This search looked for the biaxial strain in the (0001) plane that brought the density of LiNbNCl (P-6m2) to 4.765 g/cm³, with a tolerance of 0.010 g/cm³, using PBE+D3(BJ) in VASP. The workflow allowed runs at 0, +0.8, +1.6 and +2.4 % and at no other settings.

At 0 %, the first run gave 4.902 g/cm³. At this point the result was too high. It is known that stretching a crystal usually lowers its density. The search therefore moved to +0.8 %, which gave 4.832 g/cm³. The last two runs, joined by a straight line, pointed to about +1.57 %. At +1.6 %, the closest available setting, the result was 4.764 g/cm³. The result lay close enough to the target of 4.765 g/cm³, so the search stopped here.